# Biaxial strain in the (11-20) plane as a control parameter for the volume per atom of MgCdSeS (P3m1)

The aim was to identify the biaxial strain in the (11-20) plane at which MgCdSeS (P3m1) has a volume per atom of 26.834 Å³, within 0.020 Å³. To this end, PBE calculations were carried out with VASP. The available settings are restricted to 0, +0.5, +1 and +1.5 %.

The first calculation, performed at +0.5 %, yielded 26.563 Å³. The value obtained so far was too low. Since stretching a crystal usually gives it more volume, the search moved to +1.5 %, which gave 26.835 Å³. This result agrees with the target within the tolerance, so that no further runs were required. Exactly 26.834 Å³ would be reached at approximately +1.496 %, as estimated by interpolation between the runs.